A density of states near the Fermi level of 1.013 states/eV per atom, to within 0.010 states/eV per atom, is wanted from among 8 crystals of space group P6/mmm. The density of states near the Fermi level is worked out in FLEUR with revPBE, one crystal at a time. Geometries come from an earlier relaxation with PBEsol. The table lists the mean atomic mass of each candidate, which is already known.

| candidate | mean atomic mass (u) |
|---|---|
| ScB2 | 22.2 |
| TiB2 | 23.2 |
| SrSi2 | 47.9 |
| BaSi2 | 64.5 |
| LaZn5 | 77.6 |
| LuNi5 | 78.1 |
| NbB2 | 38.2 |
| CaSi2 | 32.1 |

Among crystals of space group P6/mmm, a higher mean atomic mass has mostly gone with a higher density of states near the Fermi level in earlier results. The search uses this as a guide, within crystals of space group P6/mmm.

Starting with BaSi2, the result is 0.592 states/eV per atom. Since the value is too low, LuNi5 is chosen for its higher mean atomic mass of 78.1 u. Its result is 1.015 states/eV per atom. That result meets the target of 1.013 states/eV per atom, and the search stops after two runs.